The question here is which of 14 crystals that contain tin has a transverse speed of sound of 2.602 km/s, within 0.070 km/s. We calculate the transverse speed of sound one candidate at a time, with LDA in the unnamed code. The following table gives the mean atomic mass of each candidate, known before the search starts.

```
candidate	mean atomic mass (u)
GeSnSeS3 (C2/m)	61.08
ScPdSn (half-Heusler)	90.03
Ge3SnSe2S6 (R-3m)	57.24
W2MoSn6 (C222)	130.65
GeSnPb2Se4 (P4/mmm)	115.20
GeSn3Se2S6 (C2/m)	64.92
Sc2CdSnO6 (P-6m2)	41.70
HfSnPb2O6 (C2/m)	80.76
Li8SnO6 (P6_3cm)	18.01
GeSn3 (P2/m)	107.19
Mg2Sn (antifluorite)	55.77
Si7Ge8Sn (F-43m)	56.02
SrCaSn2O6 (P4/mmm)	46.11
Si3SnC4 (P-43m)	31.38
```

Earlier results for crystals that contain tin show that those with a higher mean atomic mass mostly have a lower transverse speed of sound. This guides which candidate to try next.

First up is Li8SnO6. The calculation gives a transverse speed of sound of 3.794 km/s. The result is above the target. Next is Ge3SnSe2S6, whose mean atomic mass is higher at 57.24 u, and it comes out at 2.542 km/s. Since the value is within the tolerance, this is the crystal the search was meant to find.